### Share of S replaced by Se required for a target volume per atom in HgS (zinc blende)

Which share of S replaced by Se brings the volume per atom of HgS (zinc blende) to 28.783 Å³, within 0.200 Å³? PBE calculations in Quantum ESPRESSO are made at several settings to find out. Runs are available only at 0, 25, 50, 75 and 100 %.

A first calculation at 100 % yields 30.727 Å³. With the extreme setting, the first result was too high. The search therefore continued on the one remaining side with 75 %, which gave 29.755 Å³. A linear estimate from the last two results puts the target near 50 %. The closest setting is 50 %, which gives 28.815 Å³. This is within the tolerance. The search ends after three runs.